### Search for a target ionisation energy among films with (001) faces that contain chlorine

Which of 9 films with (001) faces that contain chlorine has an ionisation energy of 6.3 eV, to within 0.1 eV? The ionisation energy is obtained candidate by candidate from r2SCAN calculations in VASP. Earlier calculations give the mean nearest-neighbour distance of each candidate, as listed in the following table.

```
candidate         crystal structure    film  mean nearest-neighbour distance (Å)
AgCl(001)                 rock salt   5.4 Å                                2.710
CsClO4(001)                   F-43m  12.1 Å                                1.756
Rb2CuBr2Cl2(001)               Cmce  10.7 Å                                2.623
CsAgCl2(001)                   Cmcm   5.5 Å                                2.780
BaCl2(001)                     Pnma  18.7 Å                                3.088
TlCl(001)                 rock salt   9.5 Å                                3.138
NaCl(001)                 rock salt   8.4 Å                                2.768
CsCl(001)                 rock salt   7.1 Å                                3.424
CdCl2(001)                     Pnnm   7.8 Å                                2.523
```

Earlier results for films with (001) faces that contain chlorine show that those with a larger mean nearest-neighbour distance mostly have a lower ionisation energy. This trend guides the choice of candidates. The initial calculation, for CsAgCl2(001), yields 5.7 eV. As the result falls short of the target, the next candidate has a smaller mean nearest-neighbour distance. This is CdCl2(001), at 2.523 Å, which gives 8.1 eV. Following a straight line through the two most recent results leads to a mean nearest-neighbour distance near 2.716 Å. The next candidate is therefore AgCl(001), at 2.710 Å, giving 6.0 eV. A linear estimate from the last two results puts the target near a mean nearest-neighbour distance of 2.683 Å. The nearest remaining candidate is Rb2CuBr2Cl2(001), at 2.623 Å, which yields 6.3 eV. This crystal is therefore the one sought, and the search ends.